**Searching crystals with the zinc-blende structure for a wanted longitudinal speed of sound**

Out of 9 crystals with the zinc-blende structure, which one has a longitudinal speed of sound of 2.453 km/s (within 0.100 km/s)? To find out, we calculated the longitudinal speed of sound for the candidates one after the other, using CHGNet 0.3.0 in the chgnet package. The known mean atomic mass values of the candidates are these:

| candidate | mean atomic mass (u) |
|---|---|
| InP | 73 |
| CuCl | 49 |
| CdTe | 120 |
| CdS | 72 |
| HgSe | 140 |
| GeC | 42 |
| InAs | 95 |
| BAs | 43 |
| CdSe | 96 |

To pick candidates, we used a trend from earlier results for crystals with the zinc-blende structure. There, a higher mean atomic mass mostly comes with a lower longitudinal speed of sound.

First we calculated CdSe: 3.584 km/s.

The value is above the target, so we picked CdTe, which has a higher mean atomic mass (120 u). Its result is 2.355 km/s.

Since this is within the tolerance of the target, we can stop here.